Goal of this search: a minimum direct gap of 1.26 eV for ScBN2 (Cm), with a tolerance of 0.02 eV. The setting varied is biaxial strain in the (001) plane. Calculations use PBE in Quantum ESPRESSO. For this search, the available settings are -2, -1, 0, +1 and +2 %. Values in between cannot be calculated.

The search begins at 0 %, with a result of 1.10 eV. This falls short of the target. A single point cannot show the way. At -2 %, the second run gives 0.88 eV. The linear estimate from the last two runs is +1.5 %. Nearest to that is +1 %, which gives 1.19 eV. By a straight line through the last two points, the target lies at about +1.7 %. The run at +2 %, the nearest setting, gives 1.26 eV. Close enough. The target of 1.26 eV is reached, and the search ends after four runs.